For WMoO6 (P4/mmm), the question is which pressure gives a mean nearest-neighbour distance of 1.877 Å within 0.001 Å. Each run is a PBEsol calculation in VASP. The entries for this crystal cover 0, 4, 8 and 12 GPa and no other settings.

The search begins at 0 GPa with a result of 1.898 Å. The current result is too high, and pressure usually brings the atoms closer together. The search therefore moves to 8 GPa. This gives 1.877 Å. The result meets the target of 1.877 Å within the tolerance. The search is complete.